Using PBEsol in PySCF 2.15.1, the minimum direct gap of 9 crystals of space group P4mm is calculated one candidate at a time until one lies within 0.02 eV of 2.78 eV. Before these calculations, all structures had been relaxed with PBE. For all candidates, the mean atomic mass is known in advance:

```
candidate     mean atomic mass (u)
BaTiO3                          47
PbTiO3                          61
Ba2ZrTiO6                       51
Cs2Sn2Br3Cl3                    85
HfTiPb2O6                       74
Sr2ZrTiO6                       41
CaTiO3                          27
ZrTiGe2O6                       38
Ca2ZrTiO6                       32
```

For crystals of space group P4mm, earlier results indicate that the minimum direct gap is mostly smaller where the mean atomic mass is higher. The choice of candidates follows this.

The search begins with Sr2ZrTiO6. Its minimum direct gap is 2.51 eV. This is too low, so a crystal with a lower mean atomic mass is next: Ca2ZrTiO6, with a mean atomic mass of 32 u. It gives 2.98 eV. A linear estimate from the last two results places the target near a mean atomic mass of 36 u. The closest remaining candidate is ZrTiGe2O6, at 38 u, with 2.78 eV. This crystal meets the target of 2.78 eV within the tolerance, and the search stops.